Here there are 12 crystals that contain selenium, and the goal is the one whose band gap comes to 1.829 eV, within 0.070 eV. Each candidate is calculated separately with LDA, using CP2K 2026.2. Here is the formation energy for each candidate, taken from earlier calculations:

| candidate | structure | formation energy (eV/atom) |
|---|---|---|
| Zn3CdSe3S | R3m | -0.6845 |
| Mg4Se3S | Pm-3m | -1.2798 |
| ScSbTe2Se | P2_1/m | -0.8224 |
| Sn2TeSeS2 | P3m1 | -0.3087 |
| GaInTeSe2 | P3m1 | -0.3583 |
| Ga5CuSe8 | P-42m | -0.5406 |
| MgCd2Se2S | Imm2 | -0.8054 |
| Al2Ge2Se5 | P-3m1 | -0.5352 |
| Pb3SeS2 | P-3m1 | -0.5798 |
| Zn4TeSeS2 | Cm | -0.6956 |
| Zn3CdSe8 | R-3 | -0.3319 |
| MgZnSeS | Pmm2 | -1.0268 |

We lean on earlier results for crystals that contain selenium here, which show that those with a higher formation energy mostly have a smaller band gap.

The first candidate is Sn2TeSeS2, with a band gap of 0.000 eV. Since that is too low, MgZnSeS, with a lower formation energy of -1.0268 eV/atom, is next. Result: 1.862 eV. With that result, close to 1.829 eV, this crystal is the one the search was looking for.